The question addressed is which strain along [100] under uniaxial stress brings the volume per atom of Si5Ge6Sn (Pmm2) to 22.861 Å³, within 0.010 Å³. Answers are obtained from PET-OMat-S calculations carried out in UPET 0.3.1. Within this study, a crystal can be evaluated at -1.5, -1, -0.5 and 0 % only.

The initial setting is -0.5 %. This gives 23.004 Å³.

The result up to this point is too high. Given that stretching a crystal usually gives it more volume, the setting -1.5 % is examined next. It gives 22.866 Å³.

This value satisfies the tolerance, and the search therefore ends.